Goal: the biaxial strain in the (110) plane at which the mean nearest-neighbour distance of FeNi (P4/mmm) reaches 2.491 Å, within 0.001 Å. Calculations with PET-OMat-S in UPET 0.3.1 answer this. At present, runs can be done only at 0, +1, +2 and +3 %.

Run 1 at 0 % gives 2.503 Å.

Result of the first run: too high, at the end of the range of settings. The search therefore continues on the one remaining side, with +1 %, which gives 2.499 Å.

By a straight line through the last two points, the target lies near +3.0 %. At +3 %, the closest available, the result is 2.491 Å.

This is close enough to the target, and the search ends after three runs.

Each run from this report appears below in the sequence in which it was made.

```
strain (%)  mean nearest-neighbour distance (Å)
0                                         2.503
1                                         2.499
3                                         2.491
```